Screening films with (110) faces that contain copper for a given maximum atomic spin moment

Among 10 films with (110) faces that contain copper, we look for one whose maximum atomic spin moment is 3.5 μB, to within 0.1 μB. Each candidate is calculated separately with PBE, using SIESTA 5.4.2.

Before starting, it helps to recall the density of states near the Fermi level of the candidates, known from earlier calculations:

| candidate | crystal structure | film | DOS within 0.2 eV of the Fermi level (states/eV per atom) |
|---|---|---|---|
| Co2Cu(110) | I4/mmm | 7.2 Å | 1.0 |
| MnAlInCu(110) | P4mm | 6.3 Å | 0.6 |
| MnAlCoCu(110) | P4mm | 4.2 Å | 0.7 |
| Co2CuAg(110) | P4mm | 5.7 Å | 0.8 |
| TiCoCu2(110) | Pmmm | 6.5 Å | 1.0 |
| Fe3Ni5Cu2(110) | – | 9 Å, Cu at the surface | 0.8 |
| VAlCoCu(110) | P4mm | 5.9 Å | 0.9 |
| CoNiCuIr(110) | Pmm2 | 6.4 Å | 1.4 |
| CoCu2Ag(110) | P4/mmm | 5.7 Å | 0.8 |
| FeCu3(110) | P4/mmm | 5.4 Å | 0.7 |

Among films with (110) faces that contain copper, a higher density of states near the Fermi level has mostly gone together with a smaller maximum atomic spin moment in earlier results. This helps us decide which candidate to try next.

We begin with CoCu2Ag(110), which gives 1.8 μB.

That lies below the target, so we look for a lower density of states near the Fermi level. The choice is MnAlInCu(110), whose density of states near the Fermi level is 0.6 states/eV per atom, and the result is 3.4 μB.

With this, the target of 3.5 μB is met, and the search among the crystals ends.